This entry searches 12 crystals of space group P-3m1 for a minimum direct gap of 2.173 eV. A deviation of 0.070 eV is accepted. Each candidate is calculated in turn with LDA (VWN) in FLEUR MaX-R8.1. The structures used here come from an earlier relaxation with PBEsol. Already known for all candidates is the mean atomic mass. It appears in the table.

| candidate | mean atomic mass (u) |
|---|---|
| Mg3As2 | 44.55 |
| Ca3Sb2 | 72.75 |
| ZnCd2F6 | 44.91 |
| MgPb2SeS2 | 96.97 |
| Sc2InN3 | 41.13 |
| AlGaCu2O4 | 35.97 |
| AlInCu2O4 | 41.61 |
| CdPb2Te2S | 135.68 |
| YGa2InO6 | 43.92 |
| CaMg2Bi2 | 101.33 |
| CaCd2As2 | 82.95 |
| GaInCu2O4 | 46.95 |

The choice of candidate follows a rule for crystals of space group P-3m1. In earlier results, a higher mean atomic mass mostly came with a smaller minimum direct gap. The first candidate is GaInCu2O4. Its minimum direct gap comes out as 0.983 eV. The result falls short. Next comes AlGaCu2O4, with a lower mean atomic mass of 35.97 u. The calculation gives 2.133 eV. This result meets the target of 2.173 eV. The search ends with this crystal.